Here the question is which of 9 crystals that contain silicon has an effective electron mass of 0.39 mₑ, within 0.01 mₑ. To answer it, I calculate the effective electron mass with EV93 in VASP, one crystal at a time. Before these calculations, I relaxed the crystal structures with HSE06. For each candidate, the band gap is known from earlier calculations and is given here.

| candidate | structure | band gap (eV) |
|---|---|---|
| Lu2CdSiO6 | R-3 | 3.610 |
| In2CdSiO6 | R-3 | 1.695 |
| Ca2SiGeO6 | Fm-3m | 2.536 |
| Si3SnO8 | P3m1 | 3.514 |
| SiSn3O8 | P3m1 | 2.314 |
| SiO2 | P6_3/mmc | 5.427 |
| SiC | P3m1 | 1.927 |
| Y2CdSiO6 | R-3 | 4.042 |
| SnSiO4 | P6_3mc | 3.327 |

Earlier results on crystals that contain silicon link a larger band gap to a larger effective electron mass in most cases, and I rely on that when picking candidates.

I begin the search with Lu2CdSiO6 and obtain an effective electron mass of 0.41 mₑ.

That is too high, so I turn to a crystal with a smaller band gap: Si3SnO8, whose band gap is 3.514 eV. It gives 0.73 mₑ.

Contrary to the rule of thumb, Si3SnO8 takes the value further from the target. Evidently the band gap does not decide everything, and I continue. To bring the value down, I go to a crystal with a smaller band gap: In2CdSiO6 (1.695 eV). It gives 0.23 mₑ.

From the last two results, a straight line suggests a band gap near 2.277 eV. I take SiSn3O8, the nearest of those left at 2.314 eV, and obtain 0.39 mₑ.

With this crystal I have found the one with 0.39 mₑ, after four runs in all.